This section looks for the share of Cd replaced by Zn that gives MgCd2Se3 (P3m1) a volume per atom of 26.095 Å³, allowing a tolerance of 0.200 Å³. The calculations were carried out with PBEsol in VASP 6.6.1. Because the available runs cover just 0, 33.3, 66.7, 83.3 and 100 %, the question can only be answered to the resolution of these settings.

I started at 100 %, which gives 23.604 Å³.

The first run used the setting at one end of the available range, and the value it gave was too low. This meant that only the settings on one side of it were left to try, so the next run used 83.3 %, which gave 24.210 Å³.

A linear estimate based on the last two runs gives about 31 %. The nearest available setting is 33.3 %, and there the result is 26.133 Å³.

This is within the tolerance, so the search ended here.